The task is to identify, from 14 crystals of space group R3m that contain nitrogen, a crystal whose formation energy equals -0.58 eV/atom within 0.07 eV/atom. I proceed candidate by candidate, calculating the formation energy with PBEsol in VASP.

The table below gives the volume per atom for each candidate, as obtained in earlier calculations.

| candidate | volume per atom (Å³) |
|---|---|
| AlCuBrN | 16.403 |
| ScGaIn2N4 | 11.436 |
| CaScAgN2 | 14.650 |
| Ga4In3N7 | 13.104 |
| HgSnAsN | 21.299 |
| AlGaIn3N5 | 13.623 |
| Sc3GaIn3N7 | 11.533 |
| InBSbN | 17.141 |
| Zr2Ti2VN5 | 10.130 |
| B8As3PN4 | 9.434 |
| AlGa3AsN3 | 13.427 |
| Sc4GaN5 | 13.679 |
| WMoN | 11.860 |
| Zr2HfNbN4 | 11.345 |

In earlier results for crystals of space group R3m that contain nitrogen, the volume per atom and the formation energy have mostly risen together, a larger volume per atom going with a higher formation energy. I follow this trend in picking the next candidate.

1. A first calculation, for Zr2HfNbN4, gives -1.79 eV/atom.
2. Too low. The next choice is therefore InBSbN, with a larger volume per atom of 17.141 Å³. Its result is 0.08 eV/atom.
3. The straight line through the previous two points meets the target at a volume per atom near 15.095 Å³. I chose CaScAgN2, at 14.650 Å³, as the nearest remaining candidate and found -0.59 eV/atom.

I stop here, since this crystal meets the target of -0.58 eV/atom.